A target mean nearest-neighbour distance among crystals of space group Pmm2

For 8 crystals of space group Pmm2, vdW-DF-C09 calculations in SIESTA 5.4.2 determine the mean nearest-neighbour distance one crystal at a time until one matches 2.48 Å within 0.03 Å.

Each candidate comes with a known mean atomic mass, listed below.

| candidate | mean atomic mass (u) |
|---|---|
| FeCoNiPt | 92 |
| TiAlCu6 | 57 |
| HfAg5Sn2 | 119 |
| VWC2 | 65 |
| NbMo3S8 | 53 |
| AlBSbN | 43 |
| InBSbN | 65 |
| GaBSbN | 54 |

For crystals of space group Pmm2, earlier results link a higher mean atomic mass to a larger mean nearest-neighbour distance in most cases, and the choice of the next candidate follows this trend. We start with AlBSbN, whose mean nearest-neighbour distance comes out as 1.78 Å. Too low, so we choose FeCoNiPt, whose mean atomic mass is higher at 92 u. Its result is 2.49 Å. This is the crystal the search looks for, so the search stops.